Finding a given Young's modulus among crystals that contain lead

The aim is to identify, among 14 crystals that contain lead, a crystal with a Young's modulus of 76.86 GPa within 8.00 GPa, calculating the Young's modulus of one candidate after another with PBEsol in the unnamed code.

Earlier calculations have already provided the mean nearest-neighbour distance of every candidate, summarised in the table that follows.

| candidate | structure | mean nearest-neighbour distance (Å) |
|---|---|---|
| ZrTiSnPbO6 | R3m | 2.0304 |
| In3Pb | Cmmm | 3.2676 |
| Ti2GePbO6 | P4/mmm | 2.0862 |
| Ba4PbO5 | I4/m | 2.6841 |
| In3Ru2Pb | Pmma | 2.7475 |
| Pb4Se3S | Pmmm | 3.0076 |
| Pb3SeS2 | P-3m1 | 2.9711 |
| BaGe2PbO6 | P4/mmm | 2.0907 |
| CdAg2PbTeS3 | Cm | 2.5339 |
| Ge3Pb | P-4m2 | 2.5570 |
| TiNi4PbO8 | F-43m | 1.9459 |
| Cs3RbPb4Br12 | Pm | 3.0800 |
| In3Ru2Pb | Fmmm | 2.7481 |
| Pb4Te3Se | R3m | 3.0674 |

Earlier results for crystals that contain lead point to a tendency for the Young's modulus to be lower when the mean nearest-neighbour distance is larger, and the search makes use of this.

1. First to be calculated is In3Ru2Pb (Pmma), which comes out at 135.35 GPa.
2. The value is too high, which points to a larger mean nearest-neighbour distance. The next choice, Cs3RbPb4Br12 at 3.0800 Å, yields 18.66 GPa.
3. By a linear estimate from the last two results, the target corresponds to a mean nearest-neighbour distance near 2.9142 Å. The closest remaining candidate is Pb3SeS2 (2.9711 Å), which yields 80.81 GPa.

The result lies within the allowed deviation from the target, and this crystal ends the search.